This memo records a search for the biaxial strain in the (001) plane at which Hf3Ni2Si3 (Cmcm) has a mean nearest-neighbour distance of 2.453 Å, within 0.001 Å, using PET-OMat-S in UPET. Only the settings -3, -2, -1 and 0 % can be run.

Starting at 0 %, the calculation gives 2.457 Å. The current value is too high. Since stretching a crystal usually moves its atoms apart, the next run uses −1 %. It gives 2.450 Å. The results for the adjacent settings −1 % and 0 % enclose 2.453 Å, yet each lies outside the tolerance. The closest result belongs to −1 % and amounts to 2.450 Å. Joining the two results by a straight line gives an estimate of about −0.6 % for the target.